The search covers 10 crystals that contain lead. Target: an effective hole mass of 0.4 mₑ, tolerance 0.1 mₑ. Each candidate is calculated separately with GLLB-SC in GPAW 26.7.0. Structural relaxation was done separately, with PBE, prior to these calculations.

Known minimum direct gaps of the candidates, from earlier calculations, are as follows.

| candidate | structure | minimum direct gap (eV) |
|---|---|---|
| PbZrO3 | Amm2 | 5.051 |
| PbClF | P4/nmm | 6.066 |
| CaPbS2 | P4/mmm | 1.430 |
| CdPbSe2 | R3m | 2.509 |
| PbZrO3 | I4/mcm | 4.313 |
| Cd3PbSe2S2 | Pm | 2.157 |
| PbSe | rock salt | 1.102 |
| Zn2Hg3PbS6 | P3m1 | 1.101 |
| MgPb2SeS2 | Imm2 | 1.968 |
| SiPbO3 | cubic perovskite | 4.636 |

Within crystals that contain lead, earlier results link a larger minimum direct gap to a larger effective hole mass in most cases. The selection relies on this. The search starts with PbSe, which gives 0.2 mₑ. The last value is too low. Moving to a larger minimum direct gap, the next candidate is Cd3PbSe2S2, with 2.157 eV. It gives 1.0 mₑ. By a linear estimate from the last two results, the target lies at a minimum direct gap near 1.366 eV. CaPbS2, at 1.430 eV, is the closest remaining candidate and gives 0.2 mₑ. Joining the last two results by a straight line gives a minimum direct gap of roughly 1.612 eV for the target. The closest candidate left is MgPb2SeS2, with 1.968 eV. It gives 0.4 mₑ. This crystal meets the target of 0.4 mₑ within tolerance. The search ends after four runs.